Which biaxial strain in the (001) plane yields a strain normal to the plane of -2.4 % (within 0.2 %) for Al2In3P5 (I-4m2)? We answer with PBEsol calculations in VASP. The set of possible settings consists of -2, -1, +1 and +2 % and nothing in between.

The search begins at -2 %, which gives 2.2 %.
We know that a crystal that is stretched in a plane usually gets thinner across it. With the current value too high, this points to -1 %, which yields 1.1 %.
The linear estimate from the last two runs points to about +2.2 %. We run at +2 %, the closest available setting, and obtain -2.3 %.
With this run the target -2.4 % is met within the tolerance. The search is complete after three runs.